Screening crystals of space group Cmmm that contain selenium by maximum zone-centre phonon frequency without LO shift

We look for a crystal among 8 crystals of space group Cmmm that contain selenium with a maximum zone-centre phonon frequency without LO shift of 223.8 cm⁻¹, to within 2.0 cm⁻¹. Each candidate is calculated separately, using PBE in CP2K. We start from the mean nearest-neighbour distance of the candidates, taken from earlier calculations and collected in the table below.

```json
[
  {"candidate": "NbWSe4", "mean nearest-neighbour distance (Å)": 2.5333},
  {"candidate": "Ge4SeS3", "mean nearest-neighbour distance (Å)": 2.7345},
  {"candidate": "SnPb7Se4S4", "mean nearest-neighbour distance (Å)": 3.0307},
  {"candidate": "TaAsSe4", "mean nearest-neighbour distance (Å)": 2.5906},
  {"candidate": "Nb2Se5", "mean nearest-neighbour distance (Å)": 2.5199},
  {"candidate": "Ta2Se5", "mean nearest-neighbour distance (Å)": 2.5155},
  {"candidate": "GeSnSe4", "mean nearest-neighbour distance (Å)": 2.6425},
  {"candidate": "TiGeSe4", "mean nearest-neighbour distance (Å)": 2.5561}
]
```

The search is guided by a trend seen in earlier results for crystals of space group Cmmm that contain selenium. Those with a larger mean nearest-neighbour distance mostly have a lower maximum zone-centre phonon frequency without LO shift.

We start with GeSnSe4, which gives 195.8 cm⁻¹.

That is too low, so the next candidate has a smaller mean nearest-neighbour distance: Ta2Se5, with 2.5155 Å. It gives 238.4 cm⁻¹.

A straight line through the last two results puts the target at a mean nearest-neighbour distance of about 2.5590 Å. Of the candidates left, TiGeSe4 comes nearest (2.5561 Å), and it gives 248.2 cm⁻¹.

With TiGeSe4, the value moved away from the target instead of toward it. The mean nearest-neighbour distance alone does not decide the outcome, and we continue. Since the value is too high, we pick TaAsSe4, whose mean nearest-neighbour distance is larger at 2.5906 Å. The calculation gives 225.0 cm⁻¹.

This crystal therefore meets the target of 223.8 cm⁻¹, and the search is complete after four runs.